Finding the isotropic strain that gives Al2O3 (corundum) a set band gap

Find, with LDA in the unnamed plane-wave code, the isotropic strain that gives Al2O3 (corundum) a band gap of 6.1 eV within 0.1 eV. Only the settings 0, +1.5, +2.25 and +3 % are available for runs.

The run at 0 % comes out at 6.4 eV. With the extreme setting the value is too high, which leaves settings on one side only. +2.25 % comes next and gives 5.6 eV. A straight line through the last two runs reaches the target near +0.84 %. The nearest available setting, +1.5 %, gives 5.9 eV. Result: no setting found. 6.1 eV falls between the values for 0 % and +1.5 %. Closest: +1.5 % (5.9 eV). Straight-line estimate: about +0.90 %.